## Volume per atom of EuTiO3 (cubic perovskite) as a function of pressure

For EuTiO3 (cubic perovskite), the pressure is varied until the volume per atom reaches 11.67 Å³, within 0.03 Å³. Each value comes from PBEsol in VASP 6.6.1. Runs are restricted to 0, 3, 6, 9 and 12 GPa, and no other settings can be requested.

A first run at 9 GPa yields 11.19 Å³. So far the result is too low. It is known that pressure lowers the volume per atom, so 6 GPa is the next setting to try. It gives 11.34 Å³. A straight line through the last two runs reaches the target at about −0.6 GPa. The nearest available setting is 0 GPa, which gives 11.67 Å³. This meets the target of 11.67 Å³ within tolerance, and the search ends after three runs in total.